Among 9 films that contain gallium, the task is to find a crystal whose ionisation energy is 8.39 eV to within 0.05 eV. The ionisation energy is calculated with HSE06@PBE, in GPAW 26.7.0, candidate by candidate. The geometries used were relaxed with PBE in advance. Earlier calculations supply the band gap for the candidates, tabulated here.

```
candidate	crystal structure	film	band gap (eV)
Al2GaAsP2(010)	Imm2	5.9 Å	1.0
GaAlAs2(100)	P-4m2	14.3 Å	1.5
Ga2Te3(010)	Cc	12.9 Å	1.2
Ga3InP4(11-20)	P3m1	7.9 Å	2.4
GaBPN(11-20)	R3m	4.8 Å	1.4
GaAlN2(11-20)	R3m	7.9 Å	3.0
AlGa2In3As3P3(10-10)	P31m	12.3 Å	1.6
AlGa5As6(010)	Cm	12.2 Å	1.6
AlGaO3(11-20)	R3c	7.4 Å	3.8
```

In films that contain gallium, as earlier results show, a higher ionisation energy mostly accompanies a larger band gap. The search uses this as a guide.

The first candidate is GaAlAs2(100), with an ionisation energy of 5.48 eV. The result falls short, so a larger band gap is tried: AlGaO3(11-20), at 3.8 eV, gives 8.39 eV. Close enough to 8.39 eV, so this crystal is the one looked for.